## Determination of the biaxial strain in the (001) plane required for a target density in HfSnO4 (Cmmm)

The biaxial strain in the (001) plane at which the density of HfSnO4 (Cmmm) reaches 8.20 g/cm³, within 0.01 g/cm³, was determined from PBEsol calculations performed with VASP. The search is limited to the values -2.25, -1.5, -0.75 and 0 %, at which calculations can be performed.

The search was started at 0 %, where 8.12 g/cm³ was found.

The value obtained so far was too low. Since stretching a crystal usually lowers its density, the search moved to -0.75 %, which gave 8.20 g/cm³. This is within the tolerance, and the search was therefore ended.